Our task concerns Ge2As2Te5 (P-3m1). We look for the strain along [11-20] under uniaxial stress at which its mean nearest-neighbour distance is 2.954 Å, within 0.001 Å. The calculations use rVV10 and run in the unnamed code. Keep in mind that only a few settings are available. They are -2.25, -1.5, -0.75 and 0 %.

We begin at 0 %. The first run gives 2.960 Å.

The current value is too high. Here the physics helps, since stretching a crystal usually moves its atoms apart. The next setting is therefore -0.75 %. It gives 2.954 Å.

This result is within the tolerance. No more runs are needed.